# Matching a target minimum direct gap among films that contain carbon

Using r2SCAN in the unnamed plane-wave code, we calculate the minimum direct gap of 12 films that contain carbon one after another until one reaches 1.457 eV within 0.100 eV. For each candidate, the mean nearest-neighbour distance is known from earlier calculations and appears in the table below.

```
candidate          crystal structure                    film  mean nearest-neighbour distance (Å)
ZrHfC2(10-10)                   R-3m                   3.8 Å                               2.1615
WMoSi2C4(11-20)                 P3m1                   4.6 Å                               1.8708
Al4C3(11-20)                    R-3m                   8.3 Å                               1.9537
Si2CN4(010)                   P2_1/m                   5.5 Å                               1.4813
Al8SiGeC4(11-20)                   –  7 Å, Ge at the surface                               2.0307
KSrCO3F(11-20)                 P-6m2                  10.5 Å                               1.8223
Si3Ge2SnC2(11-20)               P3m1                   9.0 Å                               2.0808
Si3Ge4C(11-20)                   R3m                   3.7 Å                               2.1575
TiSiC2(11-20)                   P3m1                   6.4 Å                               1.8816
Al2CS(11-20)                     R3m                  13.8 Å                               2.0074
Hf2CN4(11-20)                  P-3m1                   7.0 Å                               1.6875
Si2Ge3C(100)                    Imm2                   9.1 Å                               2.0521
```

We rely on earlier results for films that contain carbon, in which a larger mean nearest-neighbour distance mostly accompanies a smaller minimum direct gap, to select among the candidates. The search begins with Al2CS(11-20), which yields 1.189 eV. The value falls short of the target, and we choose Al4C3(11-20), whose mean nearest-neighbour distance is smaller at 1.9537 Å. It gives 1.443 eV. The result identifies this crystal as the one sought.